### Picking one of the sheets that contain selenium by its band gap

Among 10 sheets that contain selenium, we looked for one with a band gap of 1.187 eV, within 0.050 eV. The band gap was calculated with rev-vdW-DF2 in Quantum ESPRESSO 7.5, candidate by candidate. Earlier work had computed the mean nearest-neighbour distance for all candidates. The values follow.

| candidate | form | mean nearest-neighbour distance (Å) |
|---|---|---|
| PtSe2 | single layer | 2.521 |
| Mo3Te2Se4 | single layer | 2.599 |
| WSe2 | turned 180°, Se over a hollow | 2.543 |
| CaSnTeSe2 | single layer | 2.837 |
| Pt2Se3S | single layer | 2.463 |
| ZrHf3Se8 | single layer | 2.679 |
| VSe2 | single layer | 2.472 |
| SnPbTeSe2 | 2 layers | 2.855 |
| CdPSe3 | 2 layers | 2.340 |
| HfWSe4 | single layer | 2.584 |

Among sheets that contain selenium, a larger mean nearest-neighbour distance had mostly gone with a smaller band gap in earlier results. We used this to choose. A first calculation on VSe2 gave a band gap of 0.000 eV. Too low. The next candidate needed a smaller mean nearest-neighbour distance. CdPSe3 had 2.340 Å and gave 1.154 eV. This crystal met the target of 1.187 eV. The search ended.